MgGa2O4 (Imma): reaching a target band gap by varying the strain along [010] under uniaxial stress

The question here is at which strain along [010] under uniaxial stress the band gap of MgGa2O4 (Imma) comes to 4.459 eV, to within 0.006 eV. Calculations with HSE06@PBE in GPAW 26.7.0 are used to find it. We take the crystal structures as relaxed earlier with r2SCAN. We are restricted here to a fixed set of settings, namely -2.4, -1.6, -0.8 and 0 %.

Our starting point is −2.4 %. There the result is 4.569 eV. Too high at the first, end-of-range setting. That leaves settings on one side only. The next, −1.6 %, gives 4.532 eV. Fitting a straight line to the last two points, we expect the target at roughly −0.02 %. The closest available choice, 0 %, yields 4.459 eV. With this, the target of 4.459 eV is met within the tolerance, and we stop.